The aim is to find the biaxial strain in the (110) plane that gives CaC2 (I4/mmm) a band gap of 3.01 eV, within 0.01 eV. This is worked out with a series of calculations using PBE0 in PySCF. Before these calculations, the structures had been relaxed with PBEsol. The choice is limited to the settings that can actually be calculated, namely -3.6, -2.4, -1.2 and 0 %.

At −3.6 %, the first calculation comes out at 2.87 eV. The opening run sat at one end of the range of settings, and its value was too low. With only one direction left to explore, we move to −2.4 %, which produces 2.94 eV. The last two runs, joined by a straight line, reach the target at roughly −1.2 %. So the next run is at −1.2 %, the nearest setting available, giving 3.01 eV. That is close enough, and the search ends.